Using r2SCAN in VASP, I searched for the share of Ir replaced by Fe at which Ni4Ir5 (I4/mmm) has a mean nearest-neighbour distance of 2.559 Å, to within 0.020 Å. The available runs cover 0, 40, 60, 80 and 100 % and nothing in between.

My first calculation is at 40 %. It gives 2.519 Å. The value is too low. With a single run I cannot tell the direction, so I make a second run at 60 %, which gives 2.497 Å. From a straight line through the last two runs I expect the target near 4 %, so I go to 0 %, the closest available. The result is 2.603 Å. This search has no successful setting. Between the neighbouring settings 0 % and 40 % the result passes the target of 2.559 Å, but neither run lands within the tolerance. I record 40 %, at 2.519 Å, as the closest. A straight line between the two results crosses the target at about 21 %.